# Searching among crystals that contain oxygen for a given volume per atom

Among 11 crystals that contain oxygen, one is sought whose volume per atom equals 11.22 Å³ to within 0.20 Å³. Candidates are calculated one by one with PBEsol in the unnamed code.

For all candidates, the mean atomic mass is known in advance. The values are as follows.

\begin{tabular}{lrr}
\hline
candidate & structure & mean atomic mass (u) \\
\hline
TiRuPb2O6 & P4/mmm & 65.93 \\
ScTaPb2O6 & I4/m & 73.63 \\
Li4GeCO6 & C2 & 17.37 \\
ScGa2InO6 & Cm & 39.52 \\
LuAl2GaO6 & R3 & 39.47 \\
Ba2LaRuO6 & R-3 & 61.06 \\
ZrHfTiGeO8 & I-4 & 43.18 \\
Ba2SrSn3O9 & P4/mmm & 57.49 \\
SiGe2SnO8 & P-1 & 35.00 \\
AlBiO3 & R-3 & 56.79 \\
Sc6O & P-31m & 40.82 \\
\hline
\end{tabular}

Among crystals that contain oxygen, a higher mean atomic mass has mostly gone with a larger volume per atom in earlier results. The choice of candidates follows this.

The calculation for SiGe2SnO8, the first candidate, yields 9.65 Å³.

The result falls short of the target. The next candidate should have a higher mean atomic mass, and ZrHfTiGeO8, at 43.18 u, is chosen. It yields 10.45 Å³.

The last two results, taken on a straight line, point to a mean atomic mass near 51.05 u. The next candidate is therefore AlBiO3, at 56.79 u, which gives 14.43 Å³.

No crystal was found. The mean atomic mass sought lies between 43.18 u and 56.79 u, according to the results obtained and the rule that directed the search. There is no untried candidate within these bounds. Of the crystals computed in three runs, ZrHfTiGeO8 came closest, with 10.45 Å³.